To find the biaxial strain in the (001) plane for which the longitudinal speed of sound of ZnS (zinc blende) is 5.488 km/s (within 0.005 km/s), I ran a series of PBEsol calculations in Quantum ESPRESSO. Only -0.8, 0, +0.8 and +1.6 % can be used as settings.

Starting at 0 %, I obtain 5.463 km/s. The result falls short of the target, but from one run I cannot tell whether to increase or decrease the setting. A second run at -0.8 % gives 5.490 km/s. With 5.490 km/s at -0.8 %, the target is met after two runs. An interpolation between the runs places exactly 5.488 km/s at about -0.741 %.